### Determination of the strain along [0001] under uniaxial stress that sets the density of Zr2HfCN2 (P3m1)

This section determines the strain along [0001] under uniaxial stress for which Zr2HfCN2 (P3m1) has a density of 9.214 g/cm³, with a tolerance of 0.010 g/cm³. The calculations were done with VASP 6.6.1 at the PBEsol level. Settings other than -2.4, -1.2, 0, +1.2 and +2.4 % cannot be run.

The search starts at 0 %, with a result of 9.271 g/cm³.

Given that the present value is too high and that stretching a crystal usually lowers its density, the appropriate next setting is +1.2 %. It gives 9.218 g/cm³.

This meets the target of 9.214 g/cm³ within the tolerance, and the search stops here.